# Adjustment of biaxial strain in the (001) plane to reach a set density for GeNi2O4 (spinel)

The aim was to find the biaxial strain in the (001) plane at which the density of GeNi2O4 (spinel) reached 5.986 g/cm³, within 0.009 g/cm³. This was determined by calculations with r2SCAN in VASP. The runs were restricted to the following settings: -0.75, 0, +0.75 and +1.5 %.

The first run, at 0 %, gave 6.061 g/cm³. It was known that stretching a crystal usually lowers its density. As the value was too high, +1.5 % was chosen next, and it gave 5.970 g/cm³. Next came +0.75 %, between 0 % and +1.5 %, whose results lay on either side of the target. It gave 6.015 g/cm³. No setting met the tolerance. The target of 5.986 g/cm³ fell between the results for the neighbouring settings +0.75 % and +1.5 %, yet both missed it. +1.5 % came closest, at 5.970 g/cm³. Linear interpolation between the two placed the target at about +1.23 %.